This report covers a search among 12 crystals that contain tin for an effective hole mass of 1.5 mₑ within 0.2 mₑ. Each candidate is calculated separately with PBEsol in GPAW. Prior to these calculations, all structures had been relaxed with r2SCAN.

The candidates and their band gaps, as obtained in earlier calculations, are listed here.

```
candidate       structure  band gap (eV)
TiSnS4                I-4           0.89
Ti2SnPb3O9             Cm           2.22
Be2GeSnAs4            I-4           0.64
SiGeSn2O8            Immm           1.27
MgCdSn2P4             I-4           0.81
ZrHfSn2O8            Pmm2           2.88
Cd2SiSnP4             I-4           1.09
ZrTiSnPb3O9            Cm           2.48
Hf2SnPb3O9           Amm2           2.66
Sn3P4               P-43m           0.85
Mg3ZnSi2Sn2O12         P1           2.22
Mg2GeSn2O8           C2/m           1.62
```

The choice of candidates follows a trend seen earlier for crystals that contain tin. Where the band gap is larger, the effective hole mass is mostly larger as well.

First candidate: TiSnS4. Calculated effective hole mass: 0.9 mₑ. Since the result is below target, Cd2SiSnP4 is chosen for its larger band gap of 1.09 eV. It gives 0.3 mₑ. Against the rule of thumb, the result for Cd2SiSnP4 increased the distance to the target. Band gap does not account for everything, so further candidates are calculated. Since the result is below target, Mg2GeSn2O8 is chosen for its larger band gap of 1.62 eV. It gives 6.4 mₑ. A straight line through the two latest points meets the target near a band gap of 1.19 eV, so SiGeSn2O8 (1.27 eV) is chosen. Result: 1.4 mₑ. This crystal meets the target, and no further candidates need to be checked.